# Control of mean nearest-neighbour distance in Sb10Te3 (R-3m) by biaxial strain in the (0001) plane

At which biaxial strain in the (0001) plane does the mean nearest-neighbour distance of Sb10Te3 (R-3m) come to 2.9862 Å, within 0.0030 Å? This question is addressed by PBEsol calculations performed with VASP. The search is restricted to the discrete settings -3, -1.5, 0, +1.5 and +3 %.

A first run is performed at 0 % and gives 2.9713 Å. The result to date is too low. It is established that stretching a crystal usually moves its atoms apart, so the search continues with +1.5 %, for which a value of 2.9874 Å is obtained. As this matches 2.9862 Å within the tolerance, the procedure is complete after two runs. Interpolating between the calculated points, the target of 2.9862 Å itself would be attained at about +1.39 %.